### A target density among crystals that contain titanium

The task is to pick from 14 crystals that contain titanium the one whose density is 4.3 g/cm³, to within 0.1 g/cm³. Each candidate in turn is calculated with r2SCAN, using VASP. The table gives the known mean atomic mass of each candidate.

<table>
<tr><th>candidate</th><th>structure</th><th>mean atomic mass (u)</th></tr>
<tr><td>BaTiO3</td><td>I4/m</td><td>47</td></tr>
<tr><td>Ti2Al3</td><td>R-3m</td><td>35</td></tr>
<tr><td>Zr3TiCo4Sb4</td><td>P-43m</td><td>87</td></tr>
<tr><td>Ti4WC5</td><td>R-3m</td><td>44</td></tr>
<tr><td>BaTi2SnO7</td><td>Imma</td><td>42</td></tr>
<tr><td>Hf2TiNbS8</td><td>Cmm2</td><td>63</td></tr>
<tr><td>ZrTiN2</td><td>Cm</td><td>42</td></tr>
<tr><td>MgTiN2</td><td>R-3m</td><td>25</td></tr>
<tr><td>TiTaV2O8</td><td>Pm</td><td>38</td></tr>
<tr><td>ZrTi3Si8</td><td>Amm2</td><td>38</td></tr>
<tr><td>HfTi2MoO8</td><td>Imm2</td><td>42</td></tr>
<tr><td>Ti3V2Ge3</td><td>P6_3/mcm</td><td>58</td></tr>
<tr><td>SrZrTi2O6</td><td>P4/mmm</td><td>37</td></tr>
<tr><td>Hf2TiTaO8</td><td>P2</td><td>59</td></tr>
</table>

A guide for crystals that contain titanium: when the mean atomic mass is higher, the density is mostly higher. Earlier results show this.

Starting with SrZrTi2O6, we obtain 5.3 g/cm³. The result exceeds the target, so a lower mean atomic mass is needed. MgTiN2 has 25 u and gives 4.3 g/cm³. So this crystal is the one. The search took two runs.